## The pressure required for a set volume per atom in La2NiSiO6 (P4/mmm)

The task is to determine the pressure that brings the volume per atom of La2NiSiO6 (P4/mmm) to 10.868 Å³, allowing a deviation of 0.020 Å³. Each run is a MACE-MPA-0 calculation in MACE. Consider only 0, 3, 6 and 9 GPa, since runs at any other setting are not possible here.

Start with 3 GPa. The result is 11.182 Å³.

With the value too high, the next setting is chosen on the side indicated by the fact that pressure lowers the volume per atom. This is 9 GPa, and the result is 10.861 Å³.

This lies within the tolerance, and the search ends.

The exact value 10.868 Å³ corresponds, by interpolation between runs, to about 8.87 GPa.